Goal: find, among 15 crystals that contain tellurium, a crystal with a formation energy of -1.173 eV/atom, within 0.060 eV/atom. We run PBEsol in the unnamed plane-wave code on one candidate at a time.

For guidance, this is the known mean atomic mass of each candidate:

| candidate | structure | mean atomic mass (u) |
|---|---|---|
| AlGa2Cd3Bi3Te3 | Cm | 126 |
| Zn6Te5Se | P-4m2 | 92 |
| MgPb2TeO6 | Fm-3m | 66 |
| CrReTe6 | P4/m | 125 |
| Cd8Te6SeS | Cm | 111 |
| Mg2TeSe | P-6m2 | 64 |
| SrNiTeO | Cmcm | 72 |
| Zn3HgTeS3 | Cm | 78 |
| GeBi2Te2S2 | I-4m2 | 116 |
| Pb3Te2S | Cmcm | 151 |
| YScAsTe | Cm | 84 |
| Ga2Cu2Te3S | C2 | 85 |
| MgZn3Te4 | P3m1 | 91 |
| Zn5CdTe6 | P31m | 100 |
| Mg2Cd2Te3S | Cm | 86 |

In crystals that contain tellurium, the trend from earlier results is that the formation energy is mostly higher where the mean atomic mass is higher. We'll let that guide the choice.

Starting with Pb3Te2S, the result is -0.388 eV/atom. Too high. Next is Cd8Te6SeS, whose mean atomic mass is lower at 111 u, and it gives -0.419 eV/atom. The value being too high, the search turns to SrNiTeO, which has a lower mean atomic mass (72 u). Its calculated value is -1.149 eV/atom. So the search stops here: this crystal is the one, found after three runs.